This search asks which pressure gives HgPbTe2 (R-3m) a volume per atom of 29.72 Å³, within 0.09 Å³. The calculations are done with r2SCAN in VASP. Runs can be done at 0, 1, 2 and 3 GPa, but not at any setting in between or beyond.

At 0 GPa, the first result is 31.43 Å³. The current result is too high. Given that pressure lowers the volume per atom, the setting 1 GPa is the sensible next step, and it yields 30.78 Å³. A linear estimate from the last two runs points to about 2.6 GPa. We use 3 GPa, the nearest setting we can run, and obtain 29.68 Å³. That falls close enough to 29.72 Å³, and the search is done.